Which of the crystals that contain niobium has the wanted formation energy

Which of 15 crystals that contain niobium has a formation energy of −1.03 eV/atom, within 0.04 eV/atom? Calculations in GPAW with r2SCAN+D3(BJ) answer this, one candidate after another.

The table below lists the mean atomic mass of each candidate. These values are already known.

| candidate | structure | mean atomic mass (u) |
|---|---|---|
| NbWSe2S2 | P3m1 | 83.13 |
| ZrNb3S8 | P-3m1 | 52.20 |
| NbW3Te6Se2 | Pm | 130.66 |
| NbTe2 | CdI2 type | 116.04 |
| NbReWSnS8 | Pmm2 | 69.85 |
| TaNbW2Se8 | P-6m2 | 106.11 |
| Nb2WS6 | P-6m2 | 62.45 |
| TaNb3S8 | P-6m2 | 59.68 |
| NbMoSe2S2 | Pm | 68.49 |
| NbTlTe2Se2 | P-6m2 | 118.40 |
| NbW2MoSe8 | Pmm2 | 99.03 |
| NbMoS4 | Cm | 52.85 |
| NbMoSe2S2 | Cm | 68.49 |
| Nb2ReWS8 | Pmm2 | 67.70 |
| Nb3ReS8 | P-6m2 | 60.12 |

Among crystals that contain niobium, a higher mean atomic mass mostly goes with a higher formation energy. Earlier results show this. We use it to choose the next candidate. We start with NbTlTe2Se2. The calculation gives −0.17 eV/atom. This is above the target. A lower mean atomic mass should help. NbMoS4 has a mean atomic mass of 52.85 u, and its result is −1.18 eV/atom. A linear estimate from the last two results points to a mean atomic mass of about 62.59 u. The closest remaining candidate is Nb2WS6, with 62.45 u. Its result is −1.17 eV/atom. This result is too low. A crystal with a higher mean atomic mass is tried next. That is NbReWSnS8, with a mean atomic mass of 69.85 u. It gives −0.66 eV/atom. A linear estimate suggests a mean atomic mass of about 64.48 u. No remaining candidate is closer to this than Nb2ReWS8, at 67.70 u. The calculation gives −1.13 eV/atom. This is below the target. A higher mean atomic mass should help. NbMoSe2S2 (Pm) has a mean atomic mass of 68.49 u, and its result is −1.02 eV/atom. This value is close enough to −1.03 eV/atom. The search is complete after six runs.